**A crystal with a set volume per atom, sought among crystals of space group I4/mmm**

The task is to find, among 11 crystals of space group I4/mmm, a crystal whose volume per atom is 28.7 Å³, with a tolerance of 0.9 Å³. Each candidate is calculated in turn using PBE in VASP 6.6.1.

For each candidate we already know the mean atomic mass, as listed below.

```
candidate  mean atomic mass (u)
In2TeH2                      72
Y3N                          70
Sb2S                         92
Ge2SnTe3                    108
B3C                          11
SrPb2                       167
Al3SiSe4                     53
K2H                          26
In2CuO4                      51
GaB                          40
Sn2C                         83
```

Since earlier results for crystals of space group I4/mmm show the volume per atom mostly to be larger when the mean atomic mass is higher, the candidates are chosen with this in mind.

We start with Al3SiSe4. Its volume per atom is 20.4 Å³. As the result lies below the target, the next choice is Sb2S, with a higher mean atomic mass of 92 u. It gives 27.1 Å³. Assuming a straight line through the last two results gives an estimated mean atomic mass of 101 u. Of the candidates still open, Ge2SnTe3, with 108 u, is closest. It gives 29.2 Å³. This crystal meets the requirement, and the search is complete.